Hunting for a particular maximum gap near the Fermi level among sulfur-doped crystals

Among 11 sulfur-doped crystals, is there one whose maximum gap near the Fermi level comes to 1.199 eV, within 0.070 eV? The maximum gap near the Fermi level of each candidate is worked out in turn, using r2SCAN in VASP 6.6.1. Here are the candidates alongside their change in volume per atom, as found in earlier calculations.

<table>
<tr><th>candidate</th><th>crystal structure</th><th>defect</th><th>change in volume (%)</th></tr>
<tr><td>CaWO4</td><td>I4_1/a</td><td>S-doped, cell of 24 atoms</td><td>5.8</td></tr>
<tr><td>AlInO3</td><td>R32</td><td>S-doped, cell of 40 atoms</td><td>3.5</td></tr>
<tr><td>ScInN2</td><td>P2/m</td><td>S-doped, cell of 24 atoms</td><td>5.1</td></tr>
<tr><td>Al2GaAs3</td><td>P3m1</td><td>S-doped, cell of 24 atoms</td><td>−0.4</td></tr>
<tr><td>CsO</td><td>Immm</td><td>S-doped, cell of 32 atoms</td><td>3.8</td></tr>
<tr><td>B3AsP2</td><td>Imm2</td><td>S-doped, cell of 30 atoms</td><td>−1.1</td></tr>
<tr><td>BP</td><td>zinc blende</td><td>S-doped, cell of 54 atoms</td><td>−0.1</td></tr>
<tr><td>Y2Ti2O7</td><td>Fd-3m</td><td>S-doped, cell of 44 atoms</td><td>5.4</td></tr>
<tr><td>SiC</td><td>zinc blende</td><td>S-doped, cell of 54 atoms</td><td>1.7</td></tr>
<tr><td>Al6P5N</td><td>P31m</td><td>S-doped, cell of 36 atoms</td><td>−0.1</td></tr>
<tr><td>Si3Sn3N8</td><td>P-6</td><td>S-doped, cell of 28 atoms</td><td>6.5</td></tr>
</table>

For sulfur-doped crystals, past results indicate that the change in volume per atom and the maximum gap near the Fermi level tend to rise together. A larger change in volume per atom therefore points to a larger maximum gap near the Fermi level, which informs the next choice.

1. For S-doped CaWO4, the first crystal calculated, the maximum gap near the Fermi level is 3.162 eV.
2. To bring the value down, the next choice has a smaller change in volume per atom: S-doped Al2GaAs3, at −0.4 %, giving 1.163 eV.

That settles it: this is the crystal that meets the target of 1.199 eV.